Finding the strain along [1-100] under uniaxial stress that gives Al4TeSe2S (P3m1) the wanted uniaxial stress

Using SevenNet-l3i5+D3(BJ) in SevenNet, we look for the strain along [1-100] under uniaxial stress at which Al4TeSe2S (P3m1) reaches a uniaxial stress of 1.0 GPa, allowing 0.1 GPa either way. Only a fixed set of settings is available for runs, namely -1.6, -0.8, +0.8 and +1.6 %.

The first result, at +0.8 %, is 0.5 GPa.

Given that more stretching needs more tensile stress, and with the last value too low, the search moves on to +1.6 %. That run gives 1.0 GPa. This is close enough to 1.0 GPa: +1.6 % gives 1.0 GPa. That makes two runs altogether.